Calculations with MACE-MPA-0+D3(BJ) in MACE were made for one candidate after another, to find among 9 sulfur-doped crystals one with a change in volume per atom of 7.84 % within 0.20 %.

Values of the distance to the site's neighbours, taken from earlier calculations, were available for all candidates and are listed below.

| candidate | crystal structure | defect | mean distance to neighbours (Å) |
|---|---|---|---|
| YAl3N4 | P3m1 | S-doped, cell of 32 atoms | 2.2701 |
| GaInTeSe | P-6m2 | S-doped, cell of 32 atoms | 2.5280 |
| GaIn3Se4 | P3m1 | S-doped, cell of 32 atoms | 2.5446 |
| SiGe5N8 | Pm | S-doped, cell of 28 atoms | 2.1934 |
| GeO2 | I4_1/amd | S-doped, cell of 30 atoms | 2.2406 |
| GaInN2 | P3m1 | S-doped, +1% biaxial strain in the (0001) plane, cell of 36 atoms | 2.3990 |
| Al3B5N8 | Cm | S-doped, cell of 32 atoms | 1.9243 |
| CsRbIBr | P4/mmm | S-doped, cell of 32 atoms | 3.3536 |
| Sc2InN3 | P-3m1 | S-doped, cell of 24 atoms | 2.4517 |

In earlier results for sulfur-doped crystals, those with a larger distance to the site's neighbours had mostly shown a smaller change in volume per atom. The candidates were selected on this basis.

The first candidate was S-doped GaInN2, with a change in volume per atom of 1.62 %. A result that low called for a smaller distance to the site's neighbours. The next candidate, S-doped Al3B5N8, with a distance to the site's neighbours of 1.9243 Å, gave 7.70 %. With this result, the crystal that had been sought was found after two runs.